We search 12 films with (11-20) faces for a surface energy of 3.201 J/m² within 0.100 J/m², calculating each candidate separately with PET-MAD-S 1.6 in UPET. From earlier calculations, the mean nearest-neighbour distance of every candidate is known:

| candidate | crystal structure | film | mean nearest-neighbour distance (Å) |
|---|---|---|---|
| Hf4CN3(11-20) | R-3m | 8.0 Å | 2.182 |
| AlInSbAs(11-20) | P3m1 | 15.3 Å | 2.542 |
| LaZnAgAs2(11-20) | P3m1 | 6.4 Å | 2.602 |
| AlIn4As5(11-20) | R3m | 6.4 Å | 2.571 |
| SnPb2Se3(11-20) | P-3m1 | 4.3 Å | 2.780 |
| Sn2Pb3SeS4(11-20) | R3m | 6.4 Å | 2.623 |
| AlAgTe2(11-20) | P3m1 | 6.6 Å | 2.606 |
| Ti2C(11-20) | R-3m | 7.6 Å | 2.057 |
| MgHgS2(11-20) | R3m | 4.1 Å | 2.373 |
| LaCoO3(11-20) | R-3c | 5.4 Å | 1.956 |
| TaInS2(11-20) | P-6m2 | 6.7 Å | 2.514 |
| YSi2(11-20) | P6/mmm | 8.1 Å | 2.562 |

In earlier results, films with (11-20) faces whose mean nearest-neighbour distance is larger mostly show a surface energy that is lower. The choice of candidates relies on this. For YSi2(11-20), the first candidate, the calculation yields 0.712 J/m². Since the value is too low, we move to a smaller mean nearest-neighbour distance and calculate Ti2C(11-20) (2.057 Å), which yields 3.167 J/m². This crystal reaches the target of 3.201 J/m² within the tolerance, and the search stops.